# Adjusting biaxial strain in the (11-20) plane to reach a target volume per atom for Nb2AlC (P6_3/mmc)

The task is to find the biaxial strain in the (11-20) plane at which Nb2AlC (P6_3/mmc) has a volume per atom of 14.18 Å³, to within 0.02 Å³. I use PET-OMAD-S in UPET for the runs. The workflow only runs at a fixed set of settings, so I can choose among -0.8, 0, +0.8 and +1.6 % and no other values.

My first run is at 0 % and gives 14.34 Å³.

At this point the result was too high. It is known that stretching a crystal usually gives it more volume, so the next run used −0.8 % and gave 14.19 Å³.

The search is complete after two runs, as the result falls within the tolerance.